A target defect formation energy among point defects in crystals that contain selenium

Which of 11 point defects in crystals that contain selenium has a defect formation energy of 0.53 eV, within 0.07 eV? We calculate the defect formation energy with PBEsol in GPAW, one candidate after another.

The following table shows the maximum shift of a host atom of each candidate, taken from earlier calculations.

```
candidate    crystal structure                                                    defect  max. shift of a host atom (Å)
Cd4Hg2SeS5                P3m1                Cd vacancy (site 4 of 4), cell of 35 atoms                          0.255
Bi2Sb2Te5Se                  –         Te vacancy (site 3 of 5), sheet, cell of 19 atoms                          0.308
In2TeSe                   R-3m                              Te vacancy, cell of 27 atoms                          0.436
ZnSe2                     Pa-3                              Se vacancy, cell of 23 atoms                          0.256
Bi3SbTe4Se2                  –  Te-on-Bi antisite (site 2 of 3), sheet, cell of 20 atoms                          0.123
Al2TeSe                      –                Se-on-Te antisite, sheet, cell of 36 atoms                          0.089
CdHgTeSe                  Pmm2                       Te-on-Hg antisite, cell of 32 atoms                          0.457
HfTeSe                       –                       Te vacancy, sheet, cell of 35 atoms                          0.389
Zr2As3Se                  P4mm                          H interstitial, cell of 25 atoms                          0.084
AlGaCu2Se4                 I-4                       Ga-on-Al antisite, cell of 32 atoms                          0.029
BiSb3Te2Se4                  –         Se vacancy (site 2 of 4), sheet, cell of 19 atoms                          0.114
```

The choice follows a trend from earlier results for point defects in crystals that contain selenium: where the maximum shift of a host atom is larger, the defect formation energy is mostly higher as well.

For the first candidate, the Te vacancy in HfTeSe, the calculation yields 2.22 eV.

This is too high, so we turn to a crystal with a smaller maximum shift of a host atom: the Te-on-Bi antisite in Bi3SbTe4Se2, with 0.123 Å, which gives 1.39 eV.

We continue with the Ga-on-Al antisite in AlGaCu2Se4, whose maximum shift of a host atom is smaller at 0.029 Å, because the last result is too high. This yields 0.55 eV.

The result matches the target within the tolerance, which identifies this crystal as the one sought.